**Finding a crystal with a set minimum direct gap among crystals that contain silicon**

To find which of 9 crystals that contain silicon reaches a minimum direct gap of 1.58 eV within 0.30 eV, we ran HSE06 calculations in Quantum ESPRESSO, one candidate at a time. The structures used here had been relaxed beforehand with PBEsol.

For each candidate, the mean atomic mass was known beforehand:

```
candidate             mean atomic mass (u)
TiSiO4 (I-4)                          23.3
SiC (wurtzite)                        20.0
Mg2Si (antifluorite)                  25.6
Na2CdSiS4 (I-42m)                     39.3
Ti2SiO6 (C2)                          24.4
SiO2 (I4_1/amd)                       20.0
CrSi2 (P6_222)                        36.1
SiO2 (P3_221)                         20.0
NaSr2SiI (P4mm)                       70.6
```

The choice followed earlier results for crystals that contain silicon, in which a higher mean atomic mass was mostly accompanied by a smaller minimum direct gap.

For Mg2Si, the first candidate, the result was 2.62 eV. The value was above the target. We moved to a higher mean atomic mass and took CrSi2 (36.1 u), which gave 1.46 eV. The result was within the tolerance, and the search ended with this crystal.